Searching crystals of space group P6/mmm for a crystal with a given maximum zone-centre phonon frequency without LO shift

Our aim is a crystal with a maximum zone-centre phonon frequency without LO shift of 637.48 cm⁻¹, within 20.00 cm⁻¹, among 11 crystals of space group P6/mmm. We calculate candidates one after the other with MACE-MPA-0 in MACE.

The candidates and their mean nearest-neighbour distances, known from earlier calculations, appear in the table.

| candidate | mean nearest-neighbour distance (Å) |
|---|---|
| KMg9Co2 | 2.760 |
| Li3LaMn2 | 2.756 |
| LuRu5 | 2.666 |
| Cs2Zn3SN2 | 2.455 |
| Cs2Zn3TeN2 | 2.466 |
| Cs2Zn3SeN2 | 2.459 |
| LaIr5 | 2.743 |
| CoNiSn2 | 2.617 |
| KFe2Hg9 | 2.913 |
| ZrNi6Si6 | 2.391 |
| FeCoSn2 | 2.624 |

For crystals of space group P6/mmm, earlier results show that the maximum zone-centre phonon frequency without LO shift mostly falls as the mean nearest-neighbour distance rises, with a larger mean nearest-neighbour distance giving a lower maximum zone-centre phonon frequency without LO shift. This steers the search.

1. For Cs2Zn3SN2, the first candidate, we get 716.26 cm⁻¹.
2. We are above the target and move to a larger mean nearest-neighbour distance: Cs2Zn3TeN2, at 2.466 Å, yields 636.45 cm⁻¹.

This is the crystal in question, and the search ends after two runs.